## Pressure required for a target Drude plasma energy in In3Ni2 (P-3m1)

At which pressure does the Drude plasma energy of In3Ni2 (P-3m1) come to 5.376 eV, within 0.010 eV? Calculations with PBEsol in VASP 6.6.1 are used to answer this. Results can be obtained for 0, 3, 6 and 9 GPa, and for no setting in between or beyond.

The first run, at 0 GPa, gives 5.175 eV. Starting from an extreme setting gave a value that is too low. That leaves settings on one side only, and the next run, with 3 GPa, gives 5.273 eV. The linear estimate from the last two runs is about 6.2 GPa. The closest setting that can be run is 6 GPa, and it gives 5.371 eV. This run is within the tolerance. No further settings are tried.